**Finding a crystal with a chosen volume per atom among crystals that contain cobalt**

This section records a search among 9 crystals that contain cobalt for one with a volume per atom of 18.40 Å³, with a tolerance of 0.10 Å³. Candidates are calculated one after another with PBE using GPAW 26.7.0. For every candidate, the mean atomic mass is known in advance:

\begin{tabular}{lr}
\hline
candidate & mean atomic mass (u) \\
\hline
HfCo2PdSi4 (Pm) & 64.39 \\
AlCoCu (half-Heusler) & 49.82 \\
TiAlCoPt (Pmmm) & 82.22 \\
CoPdSi2 (P2\_1) & 55.38 \\
CoNiCuPd (Pmm2) & 71.90 \\
CoNi2Ge6 (I4/mmm) & 68.01 \\
MnCo2Ni (I4/mmm) & 57.87 \\
Fe5CoTe6 (P-3m1) & 91.98 \\
Nb8FeCoSi2 (P422) & 76.18 \\
\hline
\end{tabular}

The choice is guided by earlier results for crystals that contain cobalt: within that group, those with a higher mean atomic mass mostly show a larger volume per atom.

For TiAlCoPt, the first candidate, the volume per atom comes out at 14.13 Å³.

The value is too low. A crystal with a higher mean atomic mass is taken next, Fe5CoTe6 (91.98 u), and gives 18.43 Å³.

With 18.43 Å³, Fe5CoTe6 meets the target of 18.40 Å³, after two runs.